Goal: find the biaxial strain in the (0001) plane at which ZnSiN2 (P3m1) has a volume per atom of 10.72 Å³ within 0.03 Å³, using LDA calculations in SIESTA 5.4.2. Sampling is restricted to 0, +1.2, +2.4 and +3.6 %, with nothing in between.

With 0 % as the starting point, the value is 10.15 Å³. Next is +1.2 %, chosen because stretching a crystal usually gives it more volume and the value so far is too low. It gives 10.34 Å³.

Drawing a straight line through the last two points puts the target near +3.6 %, so +3.6 % comes next and gives 10.72 Å³. The target of 10.72 Å³ is met within the tolerance, and the search is complete after three runs.